Selecting among crystals that contain phosphorus by minimum direct gap

To find which of 12 crystals that contain phosphorus reaches a minimum direct gap of 2.923 eV within 0.080 eV, the candidates are calculated one after another with GPAW at the MS2 level. Earlier calculations provide the formation energy for every candidate, as summarised below.

| candidate | structure | formation energy (eV/atom) |
|---|---|---|
| Al2InAsP2 | P3m1 | -0.523 |
| Na2LiInP2 | P-4m2 | -0.536 |
| Ga3As2P | P3m1 | -0.357 |
| GaAlP2 | R3m | -0.591 |
| In3As2P | P3m1 | -0.234 |
| B4Sb2AsP | I-42m | 0.086 |
| Al3AsP2 | P3m1 | -0.706 |
| BP | zinc blende | -0.533 |
| Al2GaP3 | I-4m2 | -0.651 |
| AlIn3P4 | P-43m | -0.368 |
| In3BP4 | P-43m | -0.092 |
| Al3As2P | P3m1 | -0.647 |

The choice of candidates was guided by earlier results for crystals that contain phosphorus, in which a higher formation energy is mostly accompanied by a smaller minimum direct gap.

Beginning with Na2LiInP2, one obtains a minimum direct gap of 0.958 eV. The value lies below the target, which points to a candidate whose formation energy is lower. For Al3AsP2, with -0.706 eV/atom, the result is 2.877 eV. This crystal is therefore the one that was sought, and the search ended there.